**Using the biaxial strain in the (11-20) plane to bring the volume per atom of GaIn4As3P2 (R3m) to a wanted value**

The task in this exercise is to find the biaxial strain in the (11-20) plane that brings the volume per atom of GaIn4As3P2 (R3m) to 26.539 Å³, to within 0.020 Å³, using GFN1-xTB as implemented in tblite. Calculations are available only at the following settings: -0.5, 0, +0.5 and +1 %.

The first run, at 0 %, gives 26.286 Å³. Recall that stretching a crystal usually gives it more volume. The value so far being too low, the next run takes +0.5 %, and the result is 26.406 Å³. From a linear estimate based on the last two results, the target lies near +1.05 %. At +1 %, the closest setting, the result is 26.538 Å³. Since this result is within the tolerance of the target, no further run is needed.